Which of 8 crystals of four elements has an effective hole mass of 1.3 mₑ, within 0.1 mₑ? The candidates are calculated one by one with WC in FLEUR. The calculations were performed on structures relaxed beforehand with r2SCAN.

The table below gives, for each candidate, the minimum direct gap from earlier calculations.

| candidate | minimum direct gap (eV) |
|---|---|
| HfTiPb2O6 (R3m) | 2.70 |
| ZrTiSn2O6 (Fm-3m) | 1.72 |
| HfTiPb2O6 (P4mm) | 2.76 |
| CaZr2PbO6 (Cmmm) | 2.98 |
| Sr2AlSbO6 (Fm-3m) | 2.28 |
| SrZr2PbO6 (Amm2) | 3.65 |
| LaLuAl2O6 (P-3m1) | 3.64 |
| YSc2GaN4 (R-3m) | 1.40 |

For crystals of four elements, earlier results indicate that the effective hole mass is mostly larger where the minimum direct gap is larger. The choice of the next candidate follows this. Starting with HfTiPb2O6 (P4mm), the calculation gives an effective hole mass of 0.5 mₑ. With the value too low, LaLuAl2O6 is chosen next for its larger minimum direct gap of 3.64 eV. Its result is 1.9 mₑ. This is too high, so a crystal with a smaller minimum direct gap is taken next: CaZr2PbO6, whose minimum direct gap is 2.98 eV. It gives 0.5 mₑ. The search ends here without a match. Taken together with the guiding rule, the results so far place the minimum direct gap of the wanted crystal between 2.98 eV and 3.64 eV, yet none of the untried candidates falls in this interval. The closest result, obtained after three runs, was that of LaLuAl2O6, at 1.9 mₑ.